Which of 12 crystals of space group Pmm2 that contain sulfur has a lattice parameter a of 4.04 Å, within 0.04 Å? To answer this, the lattice parameter a was calculated one candidate at a time using LDA in CP2K.

The table below lists the known mean atomic mass of all the candidates.

```
candidate,mean atomic mass (u)
CdHgSeS,106.0
CrGaS2Br2,57.6
TiSiS2,35.0
CdHgTeS,118.2
ZnHgTeS,106.4
PbSnS2,97.5
HgPbSeS,129.7
ZnCdSeS,72.2
Mg2Cd2Te2SeS,80.0
MgPbSeS,85.6
Cd6Te2SeS3,92.1
Cd2Hg2Te2SeS,124.0
```

Previous results for crystals of space group Pmm2 that contain sulfur reveal a tendency for a higher mean atomic mass to accompany a larger lattice parameter a, and the candidates were chosen with this in mind.

I started with TiSiS2, and its lattice parameter a comes out as 3.24 Å. Because the last result is too low, PbSnS2 was taken next, as its mean atomic mass of 97.5 u is higher, and the calculation gives 4.06 Å. As this falls within the allowed deviation from 4.04 Å, this crystal is the one that was sought, and the search stopped here.